**Screening films that contain hafnium for a target minimum direct gap**

The task is to find, among 11 films that contain hafnium, a crystal with a minimum direct gap of 1.24 eV. The tolerance is 0.10 eV. The calculations use r2SCAN in VASP, one candidate at a time. The mean nearest-neighbour distance of every candidate is known from earlier calculations. It is shown below.

```
candidate       crystal structure    film  mean nearest-neighbour distance (Å)
HfSnS4(110)                  Imma   7.7 Å                               2.4372
HfO2(110)                I4_1/amd   7.0 Å                               1.9776
ZrHfS4(100)                 I-4m2   5.1 Å                               2.4149
Zr2HfS6(0001)               P-3m1   8.7 Å                               2.5655
Hf2N2O(100)                  C2/m  11.1 Å                               2.0726
HfSi2C3(110)               Cmc2_1   9.9 Å                               1.8908
Sc2HfGeO7(010)                 Cm  13.2 Å                               1.8790
MgHf2O5(001)                 Cmcm  15.5 Å                               1.9723
Sr2HfSnO6(100)               I4/m   8.5 Å                               2.1058
HfTiS4(010)                  Cmmm  16.8 Å                               2.3793
HfSiO4(110)              I4_1/amd   7.0 Å                               1.7147
```

Earlier results for films that contain hafnium help here. In them, mean nearest-neighbour distance and minimum direct gap mostly move in opposite directions. The choice of candidate follows from this.

The search begins with MgHf2O5(001), which gives 4.43 eV. The value is too high. We therefore choose a crystal with a larger mean nearest-neighbour distance. That crystal is Zr2HfS6(0001), with 2.5655 Å. It gives 0.98 eV. A straight line through the last two results puts the target at a mean nearest-neighbour distance of about 2.5208 Å. Among the remaining candidates, HfSnS4(110) comes nearest, at 2.4372 Å. It gives 1.23 eV. With 1.23 eV, HfSnS4(110) lies within the tolerance. The search ends after three runs.